**Screening crystals that contain niobium for a target band gap**

Among 11 crystals that contain niobium, one with a band gap of 2.5 eV, within 0.1 eV, was sought. Candidates were calculated one after another with PBEsol, using GPAW. The geometries used here came from an earlier relaxation with PBE. The candidates are listed below with their known mean atomic mass.

| candidate | mean atomic mass (u) |
|---|---|
| CsLiNb2O6 (R3m) | 42.2 |
| TaNb3O8 (Pmmm) | 49.0 |
| Ta2NbVO10 (Pm) | 47.6 |
| Li3NbTe4O12 (P1) | 40.8 |
| MgNb2O6 (P-42_1m) | 34.0 |
| Li2NbVS6 (R3) | 35.0 |
| NbSi3Ge2C2 (P3m1) | 43.3 |
| NbPO5 (P4/nmm) | 29.1 |
| TaNbSiGe (Pmmm) | 93.6 |
| LuNbSiGeO8 (I-4m2) | 41.4 |
| LiNbMoO6 (R3) | 32.4 |

The choice of candidates followed earlier results for crystals that contain niobium, in which a higher mean atomic mass mostly came with a smaller band gap.

First, TaNbSiGe was taken, giving a band gap of 0.0 eV.

The value lay below the target, so Ta2NbVO10, with a lower mean atomic mass (47.6 u), followed. It gave 1.5 eV.

Since the value fell short of the target, the next candidate was MgNb2O6, with a lower mean atomic mass of 34.0 u. Its result was 2.5 eV.

With this result the crystal sought was found, and no further candidates were calculated.